Goal: the share of Sc replaced by Ga at which the lattice parameter b of Sc2GeO5 (C2/c) reaches 10.057 Å, within 0.030 Å. Calculations use MACE-MPA-0 in MACE. The choice is limited to 0, 33.3, 41.7, 91.7 and 100 %. Runs at other settings are not possible.

At 33.3 %, the first calculation gives 10.360 Å. Above target. With one point the trend is unknown, so 41.7 % is tried next. Result: 10.350 Å. The last step went the right way but not far enough. The next run is at 91.7 %. It gives 10.113 Å.

Not far enough yet. Going on to 100 % gives 10.048 Å. This is close enough. The search is complete after four runs. By interpolation, the setting for exactly 10.057 Å is about 98.85 %.